# Searching crystals that contain sulfur for a chosen minimum direct gap

Out of 13 crystals that contain sulfur, which one comes to a minimum direct gap of 0.66 eV, within 0.02 eV? We check the candidates one after another with LDA in CP2K. The atomic positions and cell shapes come from an earlier relaxation with rev-vdW-DF2. The mean atomic mass of every candidate is already known:

```
candidate,mean atomic mass (u)
Sn2SeS (Pmn2_1),87
MgCdS2 (P-6m2),50
Ge8TeSe4S3 (Pm),70
Sn4SeS3 (Pm),81
GeSb2Te2S2 (R3m),91
Mo2Te3S (Cm),101
Sn2SbS2I3 (Cmcm),100
Sc2Ge2S5 (P-3m1),44
MnPS3 (C2/m),36
MoSeS (P-6m2),69
ScGe2SbS5 (P3m1),52
Ge8Te4Se3S (Pm),85
Ge4Te2SeS (Pm),82
```

For crystals that contain sulfur, earlier results show that mean atomic mass and minimum direct gap tend to move in opposite directions: a higher mean atomic mass mostly means a smaller minimum direct gap. We use this to pick the next candidate. We start with Sn4SeS3, which comes out at 0.79 eV. The value lies above the target. A crystal with a higher mean atomic mass should help, so GeSb2Te2S2 (91 u) is next, giving 0.65 eV. So this is the crystal we set out to find, and it took two runs to get there.